Finding the shear strain between [0001] and [1-100] that gives BN (P6_3/mmc) the minimum direct gap we want

We now use VASP 6.6.1 and G0W0@HSE06 to find out at what shear strain between [0001] and [1-100] the minimum direct gap of BN (P6_3/mmc) comes to 6.935 eV, allowing a tolerance of 0.005 eV. The crystal structures used here had already been relaxed with r2SCAN+rVV10, which is a different method. You cannot pick any setting you like, though. A run can be carried out at 0, +1.5, +3 and +4.5 % only.

A first run at 0 % returns 6.953 eV.

Our first run sat at one end of the range of settings, and the value it gave was too high. The only way forward is towards the other end, so we try +3 % next and obtain 6.938 eV. The result is close enough to the target value of 6.935 eV, so no further runs are needed.